### GaIn4Sb5 (Imm2): adjusting share of Sb replaced by As to reach a given volume per atom

The question is which share of Sb replaced by As gives GaIn4Sb5 (Imm2) a volume per atom of 33.45 Å³, allowing a deviation of 0.30 Å³. I answer it with VASP, at the PBEsol level. I can only run calculations at the following settings: 0, 40, 60, 80 and 100 %.

The first run, at 60 %, gives 29.45 Å³. Too low. To find the direction I need a second point, and at 100 % I obtain 27.08 Å³. Since the last step led away from the target, the next run is at 40 %, on the other side. It gives 30.73 Å³. The last step went the right way but not far enough, so I go on to 0 %. It gives 33.39 Å³. With this value inside the tolerance, the search is complete after four runs.

All runs mentioned above appear in the following table in the order of their making.

```
share replaced (%)  volume per atom (Å³)
60                                 29.45
100                                27.08
40                                 30.73
0                                  33.39
```